The aim is to find the biaxial strain in the (001) plane at which WSiGe2O8 (Immm) reaches an in-plane stress of 6.07 GPa, to within 1.00 GPa. We use PBE calculations, run in VASP. We can only run the calculation at -2.4, -1.2, +1.2 and +2.4 %.

At -1.2 %, the first run gives -6.79 GPa. So far the result is too low. We know that more stretching needs more tensile stress, and that points the search toward +2.4 %. The run with +2.4 % gave 10.59 GPa. Drawing a straight line through the last two results puts the target at about +1.5 %. We run at +1.2 %, the closest setting available, and get 5.77 GPa. With that, the result is within the tolerance and the search is done.